## B2SbP (R3m): density against strain along [0001] under uniaxial stress

Goal: the strain along [0001] under uniaxial stress where B2SbP (R3m)'s density comes to 4.811 g/cm³, within 0.005 g/cm³. Calculations are done with MACE-MPA-0 in MACE 0.3.16. We can run the calculation at -3, -1.5, 0, +1.5 and +3 % only.

The first run is at 0 %. It gives 4.785 g/cm³. The result is too low. Recall that stretching a crystal usually lowers its density. We therefore try −3 % and get 4.837 g/cm³. A straight line through the last two runs reaches the target at about −1.5 %. The nearest available setting is −1.5 %. It gives 4.811 g/cm³. The result is close enough to 4.811 g/cm³. The search ends after three runs.